To find which of 14 films that contain chlorine reaches an electron affinity of 2.2 eV within 0.1 eV, the electron affinity is calculated for one candidate after another with r2SCAN in VASP. Before these calculations, all structures were relaxed with PBEsol.

From earlier calculations, the band gap values are as follows.

```
candidate       crystal structure                    film  band gap (eV)
Cd2PCl(11-20)                 R3m                   8.6 Å            1.3
PbCl2(110)               fluorite                  12.2 Å            3.7
BaHCl(100)                      –  9 Å, Ba at the surface            4.1
Cd2AsCl(11-20)               P3m1                   8.9 Å            1.0
BaPbH2Cl2(100)                  –  9 Å, Pb at the surface            2.6
PbHCl(11-20)             P6_3/mmc                   3.9 Å            1.6
BaSrCl4(101)               P4/mmm                  12.3 Å            5.8
NaLiCl2(110)               P4/mmm                   5.4 Å            6.3
GdCl3(0001)                P6_3/m                   4.0 Å            4.1
CaBrCl(111)                     –  8 Å, Br at the surface            5.5
K3S2Cl3O7(010)                  –   8 Å, S at the surface            3.8
BaCSNCl(010)               P2_1/m                   6.9 Å            4.3
CsRbCl2(110)               P4/mmm                  13.5 Å            5.3
YZrHCl(11-20)                 R3m                   7.0 Å            0.2
```

Among films that contain chlorine, a larger band gap mostly goes with a smaller electron affinity, according to earlier results. The search uses this.

For GdCl3(0001), the first candidate, the electron affinity comes out as 4.4 eV.

The result exceeds the target. Next is a crystal with a larger band gap, NaLiCl2(110) (6.3 eV), which gives 1.0 eV.

Joining the last two results by a straight line, the target corresponds to a band gap near 5.5 eV. Next is CaBrCl(111), at 5.5 eV, giving 2.3 eV.

This is the crystal that was looked for, after three runs.